Crystals of the WC type screened for a given Young's modulus

A Young's modulus of 92.6 GPa, within 9.0 GPa, is looked for among 10 crystals of the WC type. Candidates are calculated singly with r2SCAN in VASP. Values of mean nearest-neighbour distance, known for each candidate from previous calculations, are summarised in the following table.

| candidate | mean nearest-neighbour distance (Å) |
|---|---|
| CdPd | 2.814 |
| NbP | 2.543 |
| TiN | 2.151 |
| TiSe | 2.601 |
| TaP | 2.533 |
| VN | 2.058 |
| VSe | 2.510 |
| MoP | 2.453 |
| ZrSe | 2.750 |
| HfSe | 2.712 |

The candidates were chosen with the help of a trend seen in earlier results for crystals of the WC type: where the mean nearest-neighbour distance is larger, the Young's modulus is mostly lower. A first calculation for ZrSe yields 194.6 GPa. The result is above the target. CdPd, whose mean nearest-neighbour distance is larger (2.814 Å), is calculated next, and 88.1 GPa is obtained. Since the result lies within the tolerance of the target, the search among the crystals is ended here, after two runs.